At which strain along [001] under uniaxial stress does the transverse strain of SnSe2O6 (Pa-3) reach 0.6 %, within 0.1 %? This section answers the question with r2SCAN calculations in VASP. The runs can only be made at the following settings: -1.5, -0.75, +0.75 and +1.5 %.

As a starting point, we take −0.75 %. The result is 0.3 %. At this point the value is too low. It is known that a crystal that is stretched in one direction usually shrinks across it, so the search moves to −1.5 %. The result there is 0.6 %. This is within the tolerance, so the search ends after two runs.